Our question concerns NiRuSi2 (P4/mmm): for which pressure is its maximum zone-centre phonon frequency without LO shift equal to 442.2 cm⁻¹, within a tolerance of 1.0 cm⁻¹? We answer it by calculation, using CP2K with PBE. The available settings are limited to 0, 1.5, 3 and 6 GPa, and the answer must be sought among these.

We begin at 6 GPa and obtain 452.3 cm⁻¹.

Since the first run sat at the edge of the available settings and its value was too high, the remaining settings all lie on one side. Of these, 1.5 GPa is tried next and gives 437.0 cm⁻¹.

A straight line through the last two results reaches the target at about 3.0 GPa. The nearest available setting is 3 GPa, which gives 442.3 cm⁻¹.

With this result the target is met within the tolerance. In total the search required three runs.